### Crystals of three elements: search by maximum zone-centre phonon frequency without LO shift

This search goes through 10 crystals of three elements until one reaches a maximum zone-centre phonon frequency without LO shift of 223.5 cm⁻¹ within 20.0 cm⁻¹. Calculations use PET-MAD-S 1.6 in UPET, one candidate at a time. The table below lists the known mean atomic mass for every candidate.

| candidate | structure | mean atomic mass (u) |
|---|---|---|
| Ti8Si7Ge | Fmmm | 40.76 |
| HfGe5N8 | Pm | 46.69 |
| TaNb3W4 | Cmmm | 149.38 |
| Cu2AgPb | F-43m | 110.54 |
| Nb2WMo | Cmm2 | 116.40 |
| Cd3Os4Si3 | C2/m | 118.24 |
| Sr2ZnN2 | I4/mmm | 53.73 |
| TiAl2Pt | P3m1 | 74.23 |
| Si5GeSn2 | Cm | 56.31 |
| PtSnSe4 | Imma | 104.95 |

The choice of candidate follows a trend seen in earlier results for crystals of three elements: a higher mean atomic mass mostly comes with a lower maximum zone-centre phonon frequency without LO shift.

Starting with Ti8Si7Ge, we obtain a maximum zone-centre phonon frequency without LO shift of 399.6 cm⁻¹. The result is above the target. We move to a higher mean atomic mass and try Si5GeSn2 (56.31 u), which gives 450.0 cm⁻¹. Contrary to the rule of thumb, Si5GeSn2 moved the result away from the target. The mean atomic mass alone does not decide. Since the value is too high, we choose PtSnSe4, whose mean atomic mass is higher at 104.95 u. The result is 217.2 cm⁻¹. With this result, the sought crystal is found and the search is complete.